Search among 8 crystals that contain boron for a refractive index of 2.51, tolerance 0.04. Method: PBEsol in the unnamed code, one candidate per run.

Earlier runs already give the band gap for all candidates. See the table.

| candidate | structure | band gap (eV) |
|---|---|---|
| Al2BN3 | P6_3mc | 4.231 |
| BSb | zinc blende | 0.657 |
| B2AsN | Cm | 1.847 |
| SiBPN4 | R3 | 4.115 |
| B3P2N | Cmc2_1 | 1.601 |
| AlGaInB5N8 | Pm | 2.546 |
| Sc2InBN4 | R-3m | 1.168 |
| B4AsP3 | Cm | 0.856 |

Earlier results for crystals that contain boron show that a larger band gap mostly goes with a lower refractive index. This guides the choice. Run 1 is B4AsP3. The refractive index comes out at 3.07. The result is above target. We move to a larger band gap and pick AlGaInB5N8 (2.546 eV). Result: 2.36. By a straight line through the last two results, the target lies near 2.189 eV in band gap. B2AsN is closest at 1.847 eV. It gives 2.91. Summary after three runs: the wanted crystal should have a band gap from 1.847 eV to 2.546 eV. This estimate comes from the results and the search rule. No remaining candidate fits the interval. The best result was 2.36, for AlGaInB5N8.